### Which of the crystals of 5 elements has the effective electron mass we are after?

Which of 9 crystals of 5 elements has an effective electron mass of 2.33 mₑ, to within 0.08 mₑ? We calculate the effective electron mass for one candidate at a time, using PBEsol in CP2K.

Before we begin, it helps to look at the band gap of each candidate, known from earlier calculations.

```
candidate           band gap (eV)
ZrHfTiSiO8 (I-4)             3.13
Li2ZnSiSe2S2 (C2)            2.07
Ba3SrTaNbO9 (P3m1)           3.04
BiSbAsPO10 (P1)              1.08
MgAlGa3CdO8 (R3m)            2.33
La3YTa2Nb2O16 (C2)           3.62
MgAl3GaCdO8 (R3m)            2.93
Zr2PdPtSiGe (Pmm2)           0.87
ZrHfSiPbO8 (I-4m2)           2.39
```

A helpful pattern from earlier results on crystals of 5 elements is that a larger band gap usually comes with a larger effective electron mass. We follow it when choosing.

The first candidate is La3YTa2Nb2O16. Its effective electron mass comes out as 2.82 mₑ.

Since the value is too high, we look for a smaller band gap. ZrHfTiSiO8 has 3.13 eV, and its result is 2.34 mₑ.

That is close enough to the target of 2.33 mₑ, so the search ends with this crystal.